The target is a formation energy of -0.63 eV/atom, within 0.05 eV/atom, among 8 crystals of space group P-6m2 that contain iodine. We evaluate the candidates singly with MACE-MPA-0 in MACE. Each candidate already has a calculated mean nearest-neighbour distance, shown in the table.

```
candidate  mean nearest-neighbour distance (Å)
Cs3ICl2                                  3.601
In3ICl2                                  3.308
Tl3I2Br                                  3.495
K3ICl2                                   3.289
Cs6IClO2                                 3.081
Cd2AsI                                   2.958
CaCdAsI                                  2.940
Tl3ICl2                                  3.342
```

Among crystals of space group P-6m2 that contain iodine, a larger mean nearest-neighbour distance mostly goes with a lower formation energy, according to earlier results. The search uses this to pick the next candidate. The first candidate is Tl3I2Br, and its formation energy comes out as -0.86 eV/atom. Since the value lies below the target, we choose a smaller mean nearest-neighbour distance and calculate Tl3ICl2 (3.342 Å), which gives -0.99 eV/atom. Against expectation from the mean nearest-neighbour distance, the value for Tl3ICl2 lies further from the target. We carry on with the search. Since the value lies below the target, we choose a smaller mean nearest-neighbour distance and calculate K3ICl2 (3.289 Å), which gives -1.86 eV/atom. The rule of thumb fails for K3ICl2, whose result moves away from the target, showing that the mean nearest-neighbour distance does not settle everything. The search proceeds. Since the value lies below the target, we choose a smaller mean nearest-neighbour distance and calculate CaCdAsI (2.940 Å), which gives -0.66 eV/atom. This crystal meets -0.63 eV/atom, and the search concludes.